# Candidate search by effective hole mass across crystals of three elements

Target: an effective hole mass of 0.41 mₑ, within 0.06 mₑ, among 12 crystals of three elements. Each candidate is calculated in turn with r2SCAN in VASP. From earlier calculations, the minimum direct gap of each candidate is:

```
candidate         minimum direct gap (eV)
GaIn4P5 (R3m)                       0.865
Zn3HgTe4 (P3m1)                     0.819
Cs2GeH6 (Fm-3m)                     2.369
Si5GeSn2 (P-42m)                    0.540
LiAlSe2 (R3m)                       1.340
In4AsP3 (Amm2)                      0.737
Mg4Zn3O7 (C2/m)                     3.657
Na3NbS4 (I-43m)                     2.128
RbAuSe (Cmcm)                       2.384
Zn3BeS4 (R3m)                       3.183
YCO (C2/m)                          3.519
Sr2ZnP2 (I4/mmm)                    1.288
```

Guided by earlier results for crystals of three elements, where a larger minimum direct gap mostly came with a larger effective hole mass, the search picks candidates accordingly. Starting with LiAlSe2 gives an effective hole mass of 0.74 mₑ. Next, In4AsP3, picked for its smaller minimum direct gap of 0.737 eV because the last value was too high. It returns 0.15 mₑ. The next choice follows a straight line through the last two results, which reaches the target at a minimum direct gap near 1.003 eV. Nearest remaining is GaIn4P5 (0.865 eV), with 0.18 mₑ. Next, Sr2ZnP2, picked for its larger minimum direct gap of 1.288 eV because the last value was too low. It returns 0.45 mₑ. This is the crystal the search was looking for, so it ends here.